**Finding the strain along [0001] under uniaxial stress that gives TiTa2C3 (P-3m1) the wanted mean nearest-neighbour distance**

At which strain along [0001] under uniaxial stress does the mean nearest-neighbour distance of TiTa2C3 (P-3m1) come to 2.2095 Å, within 0.0009 Å? Calculations with PBE in GPAW 26.7.0 answer this. Only the settings -3.6, -2.4, -1.2 and 0 % can be used for the calculations.

Starting at −3.6 %, the calculation gives 2.1991 Å. The value so far is too low. Since stretching a crystal usually moves its atoms apart, the next run moves to −1.2 %, which gives 2.2077 Å. The direction was right, but the step was not large enough. A run further on, at 0 %, gives 2.2123 Å. The target of 2.2095 Å falls between the results of neighbouring settings −1.2 % and 0 %. Neither of these is within the tolerance, and there is no setting in between, so the search stops here. The closer of the two is −1.2 %, with 2.2077 Å. On a straight line between the two results, 2.2095 Å would be reached at about −0.7 %.